**Finding the biaxial strain in the (001) plane that gives AlGa2As2P (Imm2) a wanted volume per atom**

Using PBE in VASP, the volume per atom of AlGa2As2P (Imm2) is calculated at several values of the biaxial strain in the (001) plane until it comes to 22.554 Å³, within 0.030 Å³. Possible runs are restricted to the settings -1, -0.5, 0, +0.5 and +1 %.

Run 1 is at -1 %. It gives 22.431 Å³. Current value: too low. Because stretching a crystal usually gives it more volume, the search moves toward -0.5 %. Result: 22.559 Å³.

With this, the target 22.554 Å³ is met within the tolerance. The search is complete. An interpolation of the runs gives about -0.520 % for exactly 22.554 Å³.